This section concerns the shear strain between [1-100] and [0001] needed for the band gap of HfSeS (P3m1) to reach 0.857 eV, within a tolerance of 0.008 eV. I ran r2SCAN calculations in VASP at successive settings. I took the crystal structures from earlier relaxations performed with PBE+D3(BJ). Calculations can be carried out only at the following settings: 0, +2.25, +4.5 and +6.75 %.

I started the search at 0 %, which gave 0.873 eV.

Starting from an extreme setting gave a value that was too high. With every remaining setting on one side, +4.5 % was tried next, and the result was 0.790 eV.

Because the target lies between what I obtained at 0 % and at +4.5 %, the intermediate setting +2.25 % came next, giving 0.833 eV.

No available setting reached the target. The neighbouring settings 0 % and +2.25 % gave results on either side of 0.857 eV, but neither fell within the tolerance. The closer of the two was 0 %, with 0.873 eV, and a linear interpolation between them places the target at about +0.9 %.